The lattice parameter c of AlB7P8 (P-6m2) should reach 6.6338 Å within 0.0400 Å. The pressure is varied to find the point. Method: PET-MAD-S 1.6+D3(BJ), program: UPET. The choice is limited to 0, 1.5, 3, 4.5 and 6 GPa. Runs at other settings are not possible.

First setting 0 GPa. The value comes out as 7.1588 Å.
Pressure usually shortens the lattice parameters. The value so far is too high. So 3 GPa is tried next. It gives 6.6318 Å.
This is close enough. The search is complete after two runs.
Between the runs, interpolation gives about 2.99 GPa for exactly 6.6338 Å.